At which biaxial strain in the (0001) plane does AlNi2SbO6 (R3) reach a mean nearest-neighbour distance of 1.9791 Å, within 0.0010 Å? We answer this with PBE calculations in VASP 6.6.1. We can run at -1, 0, +1 and +2 % only.

A first run at +2 % returns 1.9878 Å. It is known that stretching a crystal usually moves its atoms apart. As the current value is too high, the search moves to +1 % and obtains 1.9786 Å. That is close enough to the target of 1.9791 Å, and the search stops here.